Finding the right share of Sb replaced by Bi for a chosen volume per atom in Sb4Te3Se3 (C2/m)

The question here is which share of Sb replaced by Bi brings the volume per atom of Sb4Te3Se3 (C2/m) to 30.575 Å³, within 0.080 Å³. We answer it with PET-MAD-S 1.6+D3(BJ) calculations in UPET. Only 0, 25, 50, 75 and 100 % are available as settings for the runs.

The search opens at 100 %, with a result of 31.759 Å³. The opening run sat at one end of the range of settings, and its value was too high. With only one direction left to explore, we move to 75 %, which produces 31.314 Å³. The linear estimate from the last two runs is about 33 %. The nearest setting to that is 25 %, and the run there gives 30.413 Å³. The target sits between what 25 % and 75 % gave, so the next run goes in between, at 50 %, and yields 30.811 Å³. The target of 30.575 Å³ turns out to lie in a gap between two neighbouring settings, 25 % and 50 %. Neither result is within the tolerance, so no setting qualifies. The closer one is 25 %, with 30.413 Å³, and a straight-line estimate between them places the target at about 35 %.